Among 12 films with (001) faces, we look for a work function of 4.288 eV, within 0.040 eV, and run PBEsol in GPAW on one candidate at a time.

Previous calculations supply the mean nearest-neighbour distance for each candidate, listed here.

```
candidate	crystal structure	film	mean nearest-neighbour distance (Å)
TiSiGe(001)	P2/c	4.2 Å	2.49
CrB(001)	Cmcm	4.3 Å	1.92
WC(001)	Cmcm	4.5 Å	2.00
PdPtSe2S2(001)	P2_1/c	8.4 Å	2.28
HfMoSi(001)	Pnma	16.3 Å	2.57
NiIrGe(001)	P4/nmm	12.2 Å	2.44
TiSi2(001)	Fddd	6.4 Å	2.54
TiAl(001)	C2/m	13.0 Å	2.72
PdPtTe4(001)	P2_1/c	13.3 Å	2.68
Ge2Pb(001)	–	7 Å, Ge at the surface	2.96
VO2(001)	P4_2/mnm	4.2 Å	1.81
Li2CdAg3(001)	–	14 Å, Cd at the surface	2.75
```

The search draws on earlier results for films with (001) faces, in which the work function is mostly smaller where the mean nearest-neighbour distance is larger.

The search starts with PdPtSe2S2(001) and yields 5.107 eV.

Too high. The next candidate, Ge2Pb(001), has a larger mean nearest-neighbour distance (2.96 Å) and yields 4.306 eV.

This crystal meets 4.288 eV, and the search concludes.